The task is to find, among 8 crystals of space group P3m1, a crystal with a Young's modulus of 72 GPa, to within 1 GPa. Each candidate is calculated separately with rev-vdW-DF2 in CP2K.

Earlier calculations provide a useful starting point. The table lists the mean nearest-neighbour distance of every candidate.

| candidate | mean nearest-neighbour distance (Å) |
|---|---|
| Ag2PbBiI | 2.99 |
| ZnCd3Te4 | 2.79 |
| Zr2Se3S | 2.65 |
| MoSnTe4 | 2.89 |
| HfSnS4 | 2.58 |
| CdHgS2 | 2.57 |
| SiSeS | 2.39 |
| K2Pb2SbP | 3.06 |

Earlier results for crystals of space group P3m1 show that those with a larger mean nearest-neighbour distance mostly have a lower Young's modulus. We use this to guide the choice.

Our first calculation is for Zr2Se3S. The Young's modulus is 61 GPa. Too low. To bring the value up, we move to a smaller mean nearest-neighbour distance. The next candidate is CdHgS2 with 2.57 Å, and it gives 38 GPa. The result for CdHgS2 moved away from the target, against the rule of thumb. So the mean nearest-neighbour distance is not all that matters. The search goes on. We are below the target, so the next crystal should have a smaller mean nearest-neighbour distance. SiSeS fits, with 2.39 Å, and gives 72 GPa. This is within the tolerance of the target, so this crystal is the one we were looking for.